**Finding the pressure that gives LaScO3 (P3m1) a target lattice parameter a**

For LaScO3 (P3m1), we search for the pressure that gives a lattice parameter a of 3.6476 Å within 0.0030 Å, using PBEsol in Quantum ESPRESSO. Runs exist only at the following settings: 0, 3, 6 and 12 GPa.

We start at 0 GPa and obtain 3.6797 Å. Because the value is too high and pressure usually shortens the lattice parameters, the search chooses 6 GPa next. That run returns 3.6475 Å.

This lies within the tolerance, so the search stops. By interpolation, the value would be exactly 3.6476 Å at about 5.98 GPa.